The aim is to find, among 11 elemental crystals, one with an elastic constant C11 of 345.38 GPa, within 20.00 GPa. Candidates are calculated one at a time with TPSS in VASP 6.6.1.

Each candidate's mean nearest-neighbour distance, known from earlier calculations, is given in the following table.

```
candidate   mean nearest-neighbour distance (Å)
Sb (Pm-3m)                                 3.09
In (fcc)                                   3.33
W (bcc)                                    2.75
Ir (fcc)                                   2.73
Ge (Pm-3m)                                 2.64
Bi (Pm-3m)                                 3.25
Pt (fcc)                                   2.79
Pd (fcc)                                   2.76
Al (fcc)                                   2.84
Rh (fcc)                                   2.69
Ta (bcc)                                   2.85
```

Earlier results for elemental crystals show that those with a larger mean nearest-neighbour distance mostly have a lower elastic constant C11, and this guides the choice. The first candidate is In, with an elastic constant C11 of 43.26 GPa. Too low. Next comes Ta, whose mean nearest-neighbour distance is smaller at 2.85 Å, and it gives 290.11 GPa. The last two results, joined by a straight line, suggest a mean nearest-neighbour distance near 2.74 Å. Next is W (2.75 Å), the closest remaining, with 541.30 GPa. From a linear estimate through the last two results, the target lies near a mean nearest-neighbour distance of 2.83 Å. The closest remaining candidate is Al, at 2.84 Å, giving 125.45 GPa. Drawing a straight line through the last two results points to a mean nearest-neighbour distance of about 2.79 Å. Pt, with 2.79 Å, is nearest among those left and gives 332.36 GPa. That value lies within the tolerance, and the search among crystals ends here after five runs.